The aim is to find, among 14 crystals that contain arsenic, one with a volume per atom of 14.5 Å³, within 0.6 Å³. Candidates are calculated one at a time with PBEsol in VASP.

The table lists the mean atomic mass of each candidate, which is already known.

```
candidate    structure  mean atomic mass (u)
Ga2AsP        P6_3/mmc                 61.34
In8Sb3As5          R3m                103.65
Ga2AsN              P1                 57.09
Zn2AsP3             Cm                 49.77
Li3AsF6          Fm-3m                 20.97
BAs                R3m                 42.87
SrCu2As2        I4/mmm                 72.91
GaAs3N4          P-43m                 43.81
InAs         rock salt                 94.87
B6As              R-3m                 19.97
MnAs       zinc blende                 64.93
InAs             I-4m2                 94.87
BaPd2As2        P4/mmm                100.00
Na3AsF6          Fm-3m                 25.79
```

In earlier results for crystals that contain arsenic, crystals with a higher mean atomic mass mostly show a larger volume per atom, and the candidates are chosen accordingly. Ga2AsN is the first candidate. Its volume per atom is 16.3 Å³. Too high. Next comes Zn2AsP3, whose mean atomic mass is lower at 49.77 u, and it gives 16.4 Å³. The result for Zn2AsP3 moved away from the target, against the rule of thumb, so mean atomic mass is not all that counts. The search goes on. Since the result is too high, BAs is chosen for its lower mean atomic mass (42.87 u). It gives 13.6 Å³. A straight line through the last two results puts the target at a mean atomic mass of about 45.09 u. Of those left, GaAs3N4 comes nearest (43.81 u), and it gives 14.2 Å³. This is within the tolerance of the target, so this crystal is the one sought.